Comparing crystals of space group P-3m1 against a target minimum direct gap

The aim is to find, among 11 crystals of space group P-3m1, a crystal with a minimum direct gap of 4.4 eV within 0.1 eV. Candidates are calculated one after another with r2SCAN in VASP 6.6.1. Before these calculations, all structures were relaxed with PBE.

The known values of the mean atomic mass for all candidates are as follows.

```
candidate   mean atomic mass (u)
SnSiO4                      35.1
BaSr2Hf3O9                  66.1
SrCd2Sb2                   111.2
LuScIn2O6                   54.6
Li2CeAs2                    60.8
LaScAl2O6                   33.4
BaMg2Sb2                    85.9
CaMg2Sb2                    66.4
SrMg2Sb2                    76.0
ScInBN3                     35.4
MgAl2C2                     20.5
```

Earlier results for crystals of space group P-3m1 show that those with a higher mean atomic mass mostly have a smaller minimum direct gap. This guides the choice of candidates.

The first candidate is LuScIn2O6, and its minimum direct gap comes out as 2.6 eV.

The value falls short of the target, so the next choice is LaScAl2O6, whose mean atomic mass is lower at 33.4 u. Its result is 4.4 eV.

The result is close enough to 4.4 eV, so this crystal is the one the search was looking for.